The aim was to identify the strain along [001] under uniaxial stress at which ZrHfO4 (P-4m2) has a density of 8.42 g/cm³, within 0.01 g/cm³. To this end, PET-OMAD-S calculations were carried out with UPET. The available settings are restricted to 0, +1, +2 and +3 %.

At +1 %, a value of 8.35 g/cm³ was obtained.

The value obtained so far was too low. Since stretching a crystal usually lowers its density, the search moved to 0 %, which gave 8.42 g/cm³. With this value, the target is reproduced within the tolerance, and the search was terminated.